An electron affinity of 1.604 eV, to within 0.070 eV, is the aim of a search among 8 films that contain magnesium. Candidates are calculated one at a time with PBE in CP2K. The candidates are listed below together with their band gap, taken from earlier calculations.

```
candidate         crystal structure                     film  band gap (eV)
MgPbSeS(11-20)                  R3m                    6.1 Å          0.770
MgSiN2(100)                  Pna2_1                    5.3 Å          2.319
Mg3Zn2Cd3O8(100)                  –   8 Å, Cd at the surface          0.700
MgCd2O3(11-20)                 P3m1                    5.2 Å          1.191
MgSnAs2(11-20)                  R3m                    4.3 Å          1.308
MgZn4O5(10-10)                    –  14 Å, Mg at the surface          1.095
MgO(001)                  rock salt                    8.4 Å          3.543
Mg4ZnO5(001)                   Immm                    7.5 Å          1.365
```

Earlier results for films that contain magnesium indicate that a larger band gap mostly comes with a smaller electron affinity, and the candidates are chosen with this in mind.

For Mg3Zn2Cd3O8(100), taken first, the electron affinity is found to be 3.901 eV. Too high a value is obtained, so the search moves to a larger band gap. For MgSiN2(100), with 2.319 eV, the result is 2.594 eV. As the value is too high, MgO(001) is calculated next, its band gap being larger at 3.543 eV. The result is 1.566 eV. With this result, the search is concluded. This crystal meets the target.